This section follows a search for the pressure that brings the mean nearest-neighbour distance of ZrPbN2 (P3m1) to 2.1103 Å, with a tolerance of 0.0010 Å, based on LDA runs in VASP. Runs are available at 0, 1.5, 3, 4.5 and 6 GPa and at no other settings, which means the setting in question can only be one of these.

At 4.5 GPa, the first value obtained is 2.0981 Å.

It is known that pressure usually brings the atoms closer together. With the current value too low, this pointed the search toward 1.5 GPa, and the run there gave 2.1097 Å.

This lies within the tolerance, so the search ends here after two runs.